Which of 13 crystals of space group R3m has a maximum zone-centre phonon frequency without LO shift of 282.00 cm⁻¹, within 20.00 cm⁻¹? The maximum zone-centre phonon frequency without LO shift is calculated for one candidate at a time, with PBEsol in the unnamed code.

Earlier calculations give the volume per atom of each candidate. The table lists these values.

| candidate | volume per atom (Å³) |
|---|---|
| GaIn3As4 | 26.8 |
| Sc3AlInN5 | 10.9 |
| Si4GeSn5 | 27.1 |
| WMoGe | 15.6 |
| GaMo2C | 12.9 |
| WMoC | 12.2 |
| Ge5Sn3 | 27.3 |
| Al5In2Sb2As5 | 25.9 |
| Cd5Te2SeS2 | 29.0 |
| WMoSi | 14.8 |
| TaWC | 12.9 |
| GaAlP2 | 20.3 |
| Ga2In3As3P2 | 24.9 |

Earlier results for crystals of space group R3m show a trend. Those with a larger volume per atom mostly have a lower maximum zone-centre phonon frequency without LO shift. We use this to guide the choice. The search begins with Al5In2Sb2As5. Its maximum zone-centre phonon frequency without LO shift is 354.14 cm⁻¹. This is too high, so the next candidate has a larger volume per atom: Cd5Te2SeS2, with 29.0 Å³. It gives 275.52 cm⁻¹. This matches the target of 282.00 cm⁻¹. The search stops with this crystal.